## Searching films that contain oxygen for a target ionisation energy

Search among 11 films that contain oxygen for one with an ionisation energy of 5.489 eV, with a tolerance of 0.100 eV. The ionisation energy of each candidate is calculated in turn, with PBE in VASP. Previous calculations give these mean nearest-neighbour distances for the candidates.

<table>
<tr><th>candidate</th><th>crystal structure</th><th>film</th><th>mean nearest-neighbour distance (Å)</th></tr>
<tr><td>HfSiO4(110)</td><td>F-43m</td><td>11.7 Å</td><td>1.68</td></tr>
<tr><td>La4S5O(010)</td><td>Cm</td><td>4.3 Å</td><td>2.57</td></tr>
<tr><td>Al4SiO8(001)</td><td>C2/m</td><td>7.4 Å</td><td>1.79</td></tr>
<tr><td>LiMnAsO4(100)</td><td>I-4</td><td>5.0 Å</td><td>1.78</td></tr>
<tr><td>NaTmO2(001)</td><td>I4_1/amd</td><td>5.1 Å</td><td>2.24</td></tr>
<tr><td>HfO2(001)</td><td>rutile</td><td>11.3 Å</td><td>2.02</td></tr>
<tr><td>YZnAsO(100)</td><td>P4/nmm</td><td>5.9 Å</td><td>2.31</td></tr>
<tr><td>SnO2(001)</td><td>rutile</td><td>4.9 Å</td><td>1.99</td></tr>
<tr><td>InCuO2(11-20)</td><td>R3m</td><td>5.2 Å</td><td>1.96</td></tr>
<tr><td>BaHfO2(11-20)</td><td>R3m</td><td>5.6 Å</td><td>2.08</td></tr>
<tr><td>ZrTiO4(100)</td><td>P-42_1m</td><td>4.8 Å</td><td>1.87</td></tr>
</table>

Within films that contain oxygen, earlier results mostly pair a larger mean nearest-neighbour distance with a lower ionisation energy. The selection follows this.

1. The search starts with SnO2(001), whose ionisation energy comes out at 6.228 eV.
2. With the value too high, BaHfO2(11-20) comes next for its larger mean nearest-neighbour distance of 2.08 Å, and it gives 2.224 eV.
3. The linear estimate from the last two results is a mean nearest-neighbour distance of about 2.01 Å. Of the crystals left, HfO2(001), at 2.02 Å, is nearest, and it gives 5.463 eV.

Found it. This crystal meets the tolerance after three runs.